The target is a substitution energy of 3.206 eV, with a tolerance of 0.200 eV. We compute candidates from 16 sulfur-doped crystals one after the other, using SevenNet-l3i5 in SevenNet 0.13.0. The following table gives the distance to the site's neighbours of the candidates, as obtained in earlier calculations.

```
candidate,crystal structure,defect,mean distance to neighbours (Å)
Ga4Sb3As,P-43m,"S-doped, cell of 32 atoms",2.55
Ga3As2P,Cm,"S-doped, cell of 24 atoms",2.51
Ti3CN2,P-3m1,"S-doped, cell of 24 atoms",2.30
CaTe,rock salt,"S-doped, cell of 32 atoms",3.03
Zr3HfCN3,R3m,"S-doped, cell of 32 atoms",2.48
WP2,Cmc2_1,"S-doped, cell of 36 atoms",2.18
YGaO3,P6_3cm,"S-doped, cell of 30 atoms",2.21
Al2SbAs,P-4m2,"S-doped, cell of 32 atoms",2.49
Al4In4SbAs7,Pm,"S-doped, cell of 32 atoms",2.63
AlGa2In3N6,Cm,"S-doped, cell of 36 atoms",2.34
CsBa2PI2,P-6m2,"S-doped, cell of 24 atoms",3.44
ZnGeO3,Pnma,"S-doped, cell of 40 atoms",2.25
Li3PO4,Pmn2_1,"S-doped, cell of 32 atoms",1.99
Ca3SbN,Pm-3m,"S-doped, cell of 35 atoms",3.44
BaCd2P2,P-3m1,"S-doped, cell of 30 atoms",2.85
CdSnO3,R-3,"S-doped, cell of 40 atoms",2.45
```

Among sulfur-doped crystals, a larger distance to the site's neighbours has mostly gone together with a lower substitution energy in earlier results, and the search makes use of this.

The first candidate is S-doped CdSnO3, and its substitution energy comes out as 2.502 eV.

Since the result is too low, we go to a smaller distance to the site's neighbours: S-doped ZnGeO3, at 2.25 Å, gives 3.065 eV.

The value meets the target of 3.206 eV within the tolerance, so this crystal is the one we want.